Which of the 14 crystals of space group Pm reaches a band gap of 1.299 eV, within 0.050 eV? We answer this by calculating candidates one at a time with GLLB-SC in GPAW. Before these calculations, the structures had already been relaxed with PBE+D3(BJ). The mean atomic mass is already known for each candidate and is listed in the table below.

```
candidate      mean atomic mass (u)
Sn4Se3S5                       72.7
Mo4SeS7                        57.3
NbAlBr2N2                      51.3
ZrHf3Se3S5                     85.3
PtSnSeS3                       81.5
W4SeS7                         86.6
WMo3Se4S4                      76.3
Bi3SbTe4Se2                   141.7
ZrHfSe3S                       89.8
WMoTe2Se2                     115.5
Hf2PS2Cl                       81.3
Bi2Sb2Te5Se                   137.8
SbAs7S12                       51.5
Bi2Sb6Te10SeS                 126.8
```

For crystals of space group Pm, previous results suggest that the mean atomic mass and the band gap tend to move in opposite directions: a higher mean atomic mass mostly means a smaller band gap. The search makes use of this.

1. The search begins with SbAs7S12, with a band gap of 1.594 eV.
2. Too high. We therefore moved to a higher mean atomic mass and took Sn4Se3S5, with 72.7 u. It yields 1.544 eV.
3. The result is above the target, which points to a crystal with a higher mean atomic mass. Next is W4SeS7 (86.6 u), giving 1.326 eV.

With this value inside the tolerance, the search is complete and this crystal is the answer.